# Screening crystals of space group Pm by formation energy

Among 13 crystals of space group Pm, I looked for one with a formation energy of -0.6561 eV/atom to within 0.0700 eV/atom, running PBEsol in Quantum ESPRESSO on one candidate after the other.

Every candidate has a known mean atomic mass, shown in the following table.

```
candidate,mean atomic mass (u)
Ga6Sb2AsP3,69
ScAl4Ga2InO12,30
Ti3PtSi4,56
CoNi2IrSi4,60
Zn4SeS3,55
Ni3IrSi3Ge,66
ScZn2GaIn2O8,43
In2AgAu2Pd5,126
CoNi2PdPt,96
Ta3Ru3P2,114
Al2GaInS6,43
Al2GaInP4,45
Al3Ga2B3N8,23
```

For crystals of space group Pm, earlier results link a higher mean atomic mass to a higher formation energy in most cases. This is used to pick the next candidate. The first candidate is ScAl4Ga2InO12, with a formation energy of -2.5976 eV/atom. Too low. The next candidate is Ta3Ru3P2, whose mean atomic mass is higher at 114 u, and it gives -0.3620 eV/atom. A straight line through the last two results puts the target at a mean atomic mass of about 103 u. Of the remaining candidates, CoNi2PdPt comes closest with 96 u, and it gives 0.0319 eV/atom. This run on CoNi2PdPt did not follow the expected trend, so the mean atomic mass is not the only thing that counts. The search continues. To bring the value down, the next candidate has a lower mean atomic mass: Ni3IrSi3Ge (66 u). The result is -0.5374 eV/atom. A linear estimate from the last two points places the target near a mean atomic mass of 60 u. The nearest candidate left is CoNi2IrSi4 (60 u), which gives -0.6171 eV/atom. This is close enough to -0.6561 eV/atom, and the search ends here after five runs.